Calculations with PBEsol in Quantum ESPRESSO determine at which biaxial strain in the (0001) plane the band gap of SrCa2As2 (P-3m1) reaches 1.584 eV, to within 0.020 eV. Calculations are available only at -2.4, -1.2, 0, +1.2 and +2.4 %.

The first run, at 0 %, gives 1.433 eV.

The value lies below the target. With one point the direction is unknown, so a second run follows at -2.4 %, giving 1.583 eV.

This is within the tolerance, so the search ends.